### Finding the biaxial strain in the (010) plane that gives WMo3S8 (Imm2) a chosen volume per atom

PBE+D3(BJ) calculations in VASP are used to find the biaxial strain in the (010) plane at which the volume per atom of WMo3S8 (Imm2) equals 17.74 Å³ to within 0.02 Å³. Runs are available at 0, +0.5, +1 and +1.5 % and at no other settings.

At 0 %, the starting point, the calculation yields 17.30 Å³. The value obtained so far is too low. Since stretching a crystal usually gives it more volume, the next run uses +1 %, which gives 17.59 Å³. At +1.5 %, the available setting closest to the linear estimate of +1.52 % from the last two runs, the result is 17.74 Å³. This is within the tolerance, so the search is complete.